I searched for the pressure that gave InBPN (P3m1) a lattice parameter c of 5.626 Å within 0.006 Å, calculating each setting with PET-OMat-S in UPET 0.3.1. The calculations could only be run at 0, 4, 8 and 12 GPa.

Starting at 4 GPa, I got 5.666 Å. The result so far was too high, and pressure usually shortens the lattice parameters. That pointed to 8 GPa as the next setting, which gave 5.629 Å. That matched the target of 5.626 Å within the tolerance, so I stopped.